The task is to find, among 10 crystals of space group Pmc2_1, one with a bulk modulus of 53.19 GPa ± 6.00 GPa. The candidates are calculated one after another with PBEsol in the unnamed code. Values of volume per atom, known from earlier calculations, are as follows for each candidate.

```
candidate   volume per atom (Å³)
BaNa2CdSb2                30.393
SrTaNO2                   13.076
PtIrSiGe                  15.106
Al4RuOs                   13.868
Ti2SiC                    11.605
Th2SiGe                   24.188
GaInAsN                   18.547
NiPdSiGe                  13.796
ZnBeTe2                   24.820
GaAlP2                    20.297
```

For crystals of space group Pmc2_1, earlier results suggest that a larger volume per atom usually comes with a lower bulk modulus, so the choice follows that trend.

The search begins with Th2SiGe, and the result is 99.28 GPa. A candidate with a larger volume per atom should bring the value down. The next one is BaNa2CdSb2, whose volume per atom is 30.393 Å³, and it gives 29.92 GPa. The result is below the target. The next candidate should have a smaller volume per atom, and ZnBeTe2 (volume per atom 24.820 Å³) gives 54.87 GPa. This crystal is the one sought, and the search ends.